**Adjusting biaxial strain in the (001) plane to reach a set in-plane stress for BaZrAl2O6 (P2_1/c)**

Calculations with PBEsol in VASP 6.6.1 are used to find the biaxial strain in the (001) plane at which the in-plane stress of BaZrAl2O6 (P2_1/c) equals 2.3 GPa to within 0.4 GPa. No settings other than -2.4, -1.2, +1.2 and +2.4 % can be run.

Run 1 at +2.4 %: 4.0 GPa. Status: the value is too high. It is known that more stretching needs more tensile stress. Setting -1.2 % lies on the side this indicates, and its result is -2.2 GPa. A straight line through the two latest points meets the target near +1.4 %, so +1.2 % is chosen. Result: 2.1 GPa. The search ends here, since the result is close enough to the target. Total: three runs.